### Picking one of the crystals of three elements by its bulk modulus

Here is our question. Which of 14 crystals of three elements has a bulk modulus of 150 GPa, within 9 GPa? We calculate the bulk modulus for one candidate at a time, using SevenNet-l3i5 in SevenNet.

Before we start, let us look at what is known. Earlier calculations provide the volume per atom of each candidate. The table lists them.

```
candidate,volume per atom (Å³)
In3SbAs2 (P3m1),31.960
Hf3NbN4 (Pm-3m),11.488
Li2Sn2C3 (R3m),14.057
Mg5Zn2O7 (R-3m),9.801
HfCrSb2 (P-3m1),22.257
Si5Sn2Pb (Pm),27.147
PdPtTe4 (C2/m),25.744
MoSiC2 (P6_3mc),11.537
YGaO3 (R3c),11.779
HfNb3O8 (Pmmm),12.421
GaInSe2 (P4/mmm),24.052
CoNiRu (I4mm),11.735
Si2GeC (P-4m2),15.488
SiGe4Sn5 (R3m),29.241
```

Earlier work on crystals of three elements gives us a hint. If the volume per atom is larger, the bulk modulus is mostly lower. We follow this hint when choosing.

First we calculate Si2GeC. The result is 108 GPa.

The target is higher than this. We move to a crystal with a smaller volume per atom. That is YGaO3, at 11.779 Å³. The result is 130 GPa.

This falls short of the target. Next we look for a smaller volume per atom. We take Mg5Zn2O7, whose volume per atom is 9.801 Å³. It yields 150 GPa.

Here we have found the crystal we were looking for. No more candidates need checking.